For Si2Sn (Cm), the lattice parameter c depends on the share of Si replaced by P. The aim is to find the setting that gives 11.661 Å within a tolerance of 0.020 Å, and r2SCAN calculations in VASP are used for this. The settings at which a calculation may be performed are restricted to 0, 4.17, 6.25 and 12.5 %.

At 6.25 %, the calculation yields 11.543 Å.
This is too low, and from a single run the direction of the next step cannot be known. A second run is therefore made at 12.5 %, giving 11.258 Å.
Drawing a straight line through the two most recent results places the target at about 3.7 %. The calculation is carried out at 4.17 %, the setting closest to this, giving 11.583 Å.
The target has been approached but not reached. Continuing in the same direction, 0 % is chosen, and 11.653 Å is obtained.
The result agrees with the target within the tolerance, so the search is stopped after four runs.

For reference, every run is summarized below in the order of execution.

| share replaced (%) | c (Å) |
|---|---|
| 6.25 | 11.543 |
| 12.5 | 11.258 |
| 4.17 | 11.583 |
| 0 | 11.653 |